Our goal here is a transverse strain of 0.189 % for LaCo5 (P6/mmm), within 0.040 %. We vary the strain along [1-100] under uniaxial stress and calculate each setting with PBEsol in GPAW. We can only run calculations at -1, -0.5, +0.5 and +1 %, so those are the settings we have to work with.

We start at +0.5 % and get -0.190 %.
Right now we are too low. Here the physics helps: a crystal that is stretched in one direction usually shrinks across it. That points us to -0.5 %, which gives 0.184 %.
This one lands close enough to 0.189 %, inside the tolerance, and the search ends.